Task: among 11 crystals of space group Pnma, find one with a maximum atomic spin moment of 4.01 μB, within 0.20 μB. Each candidate is calculated separately with PBE+U in VASP. From earlier calculations, the volume per atom is already known for each candidate:

```
candidate  volume per atom (Å³)
MnSiPbO4                   14.7
CrIn2O3                    14.1
LiGdGeO4                   13.5
GdTlAg2S3                  23.6
FeAgF3                     13.6
EuAl2Ge                    22.5
MnReO5                     16.6
Eu2CrC2                    19.5
GdHgPt                     22.6
ZnFeGeO4                   11.9
LiCoPO4                    10.2
```

Among crystals of space group Pnma, earlier results show that a larger volume per atom mostly goes with a larger maximum atomic spin moment. We use this to choose the next candidate.

1. Starting with FeAgF3, the result is 3.77 μB.
2. Since the result is too low, we pick a crystal with a larger volume per atom, namely CrIn2O3 (14.1 Å³), and get 2.96 μB.
3. Moving to CrIn2O3 took the value away from the target. Since volume per atom does not tell the whole story, the search continues. With the value below the target, MnReO5 is chosen for its larger volume per atom of 16.6 Å³. It yields 3.96 μB.

This crystal matches the target of 4.01 μB within the tolerance, so it is the one we were looking for.